The target is a mean nearest-neighbour distance of 2.8175 Å, within 0.0300 Å, among 15 crystals of space group I4/mcm. The mean nearest-neighbour distance is obtained for one candidate at a time from PET-MAD-S 1.6 calculations in UPET. The following table gives the mean atomic mass of every candidate, which is known in advance.

```
candidate	mean atomic mass (u)
KIF4	40
GaHgTe2	131
GaAgTe2	108
InTe	121
Al2Pt	83
AlTlCl4	62
Ti2Rh	66
AlTlF4	51
Mn2B	40
Mo5SiB2	66
In2Ag	113
RuGe2	82
AlAuTe2	120
SrTiO3	37
Ta2Ni	140
```

Among crystals of space group I4/mcm, a higher mean atomic mass has mostly gone with a larger mean nearest-neighbour distance in earlier results, and the search makes use of this. The first crystal calculated is Mo5SiB2, with the result 2.2875 Å. As the value falls short of the target, the next candidate is chosen with a higher mean atomic mass. This is InTe (121 u), which yields 3.0327 Å. A straight line through the last two results puts the target at a mean atomic mass of about 105 u. Of the remaining candidates, GaAgTe2 comes nearest (108 u), and it gives 2.8079 Å. The result matches the target of 2.8175 Å, so this is the crystal that was looked for.